The biaxial strain in the (0001) plane at which Hf3Al3C5 (P6_3/mmc) reaches a chosen mean nearest-neighbour distance

Using PET-OMAD-S as run in UPET, calculations are performed for Hf3Al3C5 (P6_3/mmc) at several values of the biaxial strain in the (0001) plane until its mean nearest-neighbour distance lies within 0.0010 Å of 2.1111 Å. For this question, the available settings are -1, -0.5, 0, +0.5 and +1 %. Runs at any setting in between cannot be made.

Starting at 0 %, the calculation returns 2.1211 Å.

So far the value is too high. Since stretching a crystal usually moves its atoms apart, the next setting should lie on the side that corrects this, and -1 % was chosen. It gave 2.1115 Å.

The value now agrees with the target of 2.1111 Å within the tolerance, and the search is complete after two runs.